This search looks for the strain along [010] under uniaxial stress that brings the volume per atom of ZrHf3O8 (Pmm2) to 11.417 Å³ (tolerance 0.006 Å³). Calculations use SevenNet-l3i5 in SevenNet. The available settings are limited to 0, +1, +2 and +3 %, and the answer must be sought among these.

The first run, at 0 %, gives 11.385 Å³.
The value so far is too low. Since stretching a crystal usually gives it more volume, the next run uses +2 %, which gives 11.456 Å³.
From a straight line through the two latest results, the target should be near +0.9 %. At +1 %, the closest option, the result is 11.419 Å³.
This falls within the tolerance of the target, and the search ends after three runs.

The table below collects the runs above, oldest first.

| strain (%) | volume per atom (Å³) |
|---|---|
| 0 | 11.385 |
| 2 | 11.456 |
| 1 | 11.419 |